### Mean nearest-neighbour distance among crystals of space group Pm

Out of 10 crystals of space group Pm, which one has a mean nearest-neighbour distance of 2.1068 Å (within 0.0400 Å)? To find out, we calculated the mean nearest-neighbour distance for the candidates one after the other, using PBE in CP2K. Here is the mean atomic mass of each candidate, which is known before the search starts.

| candidate | mean atomic mass (u) |
|---|---|
| Sc2BiSbTe4Se2 | 109 |
| Ti4Ni4PtSi2Ge | 63 |
| TaNbBi2O8 | 68 |
| HfTa2W2MoC6 | 90 |
| In3CuAg2Sn2 | 108 |
| WSi2GeO8 | 37 |
| TiSi2SnO8 | 29 |
| YSc4Al3N8 | 29 |
| GaIn3N4 | 59 |
| NiPd3Ge4 | 84 |

Previous results for crystals of space group Pm suggest that the mean atomic mass and the mean nearest-neighbour distance tend to rise together: a higher mean atomic mass mostly means a larger mean nearest-neighbour distance. We let this guide our choice.

The first candidate is Ti4Ni4PtSi2Ge, and its mean nearest-neighbour distance comes out as 2.4282 Å. The result is too high. TiSi2SnO8, with a mean atomic mass of 29 u, is a candidate with a lower mean atomic mass, and it gives 1.8583 Å. A straight line through the last two results puts the target at a mean atomic mass of about 44 u. Of the candidates left, WSi2GeO8 comes nearest (37 u), and it gives 1.8332 Å. Against our rule of thumb, WSi2GeO8 ends up further from the target. This shows that the mean atomic mass is not the only thing that counts, so we continued the search. Because the last result is too low, we move to GaIn3N4, whose mean atomic mass of 59 u is higher. The calculation yields 2.0844 Å. So this is the crystal we were looking for.